Using HSE06 in VASP, we calculate the minimum direct gap of 13 crystals that contain lithium one by one until we find a value within 0.200 eV of 6.949 eV. The structures used here were first relaxed with PBEsol. The tabulated values were then calculated on those fixed structures. The table below gives the known mean atomic mass of each candidate.

```
candidate      structure  mean atomic mass (u)
Na3LiS4            P-6m2                 25.52
NaLiBr2           P4/mmm                 47.43
Cs2LiGaCl6          R-3m                 55.52
LiBO2             P2_1/c                 12.44
BaLi3GaTe4         P-43m                 82.03
LiGaAs2O7             C2                 30.77
Cs2LiAgCl4          P4mm                 65.30
LiTa2HO6              R3                 46.58
LiGaO2          I4_1/amd                 27.17
Li8ZrO6              R-3                 16.18
NaLiLa2Hf4O12         P1                 60.68
NaLiAs2Se4            Cm                 61.96
BaLi2MgAsPO8          P3                 29.24
```

Earlier results for crystals that contain lithium show that those with a higher mean atomic mass mostly have a smaller minimum direct gap. We use this to guide the choice of the next candidate.

The calculation for LiGaAs2O7, our first candidate, returns 4.779 eV.

That is below the target, so the next candidate should have a lower mean atomic mass: LiBO2, whose mean atomic mass is 12.44 u. It gives 7.454 eV.

According to a straight line through the two most recent results, the target corresponds to a mean atomic mass of about 15.90 u. The candidate closest to this value is Li8ZrO6, with 16.18 u, and it produces 6.947 eV.

Target met: Li8ZrO6 gives 6.947 eV.